The question is which strain along [0001] under uniaxial stress brings the band gap of Cd6TeSe3S2 (P31m) to 0.727 eV, within 0.006 eV. It is answered with PBE+D3 in Quantum ESPRESSO. Structure relaxation was done with PBEsol prior to the calculations listed here. The data set covers -1.2, 0, +1.2 and +2.4 % and no other settings.

The search begins at 0 %, with a result of 0.819 eV. Too high. A single run gives no direction, so we try +2.4 %. The result is 0.727 eV. The target is met at +2.4 %, with 0.727 eV, after two runs.